**Matching a wanted maximum atomic spin moment within films with (10-10) faces that contain tellurium**

Which of these 10 films with (10-10) faces that contain tellurium has a maximum atomic spin moment of 2.418 μB, within 0.070 μB? The maximum atomic spin moment is calculated for one candidate at a time with PBE in VASP 6.6.1.

Here is the mean nearest-neighbour distance of each candidate, from earlier calculations.

```
candidate            crystal structure                     film  mean nearest-neighbour distance (Å)
MnNiTe2(10-10)                   P-3m1                    7.0 Å                               2.6282
Cr3Ge3Te4S2(10-10)                   –   11 Å, S at the surface                               2.6094
Ti3TeS2(10-10)                       –   8 Å, Te at the surface                               2.4614
FeTe(10-10)                  NiAs type                   14.3 Å                               2.5743
MnZnTe2(10-10)                       –  11 Å, Te at the surface                               2.8342
Mn3Zn3Te4Se2(10-10)                  –  11 Å, Se at the surface                               2.7821
CrGeTe2(10-10)                       –  11 Å, Te at the surface                               2.8253
MnTe(10-10)                  NiAs type                    3.7 Å                               2.8286
CrTe(10-10)                  NiAs type                   10.7 Å                               2.8344
MnCdTe2(10-10)                   P-3m1                   14.7 Å                               2.9066
```

For films with (10-10) faces that contain tellurium, the mean nearest-neighbour distance and the maximum atomic spin moment have mostly risen together in earlier results. So we pick candidates with that in mind.

The search opens with CrGeTe2(10-10), whose maximum atomic spin moment is 3.654 μB. The result is too high. We move to MnNiTe2(10-10), whose mean nearest-neighbour distance is smaller at 2.6282 Å, and get 3.698 μB. MnNiTe2(10-10) went the wrong way, which shows that the mean nearest-neighbour distance alone does not settle it. Since the result is too high, we turn to Ti3TeS2(10-10), which has a smaller mean nearest-neighbour distance (2.4614 Å). It gives 0.591 μB. By a linear estimate, the target needs a mean nearest-neighbour distance of about 2.5595 Å. Among the remaining crystals, FeTe(10-10) is closest at 2.5743 Å. Its result is 2.385 μB. This is the one. No further candidates are needed.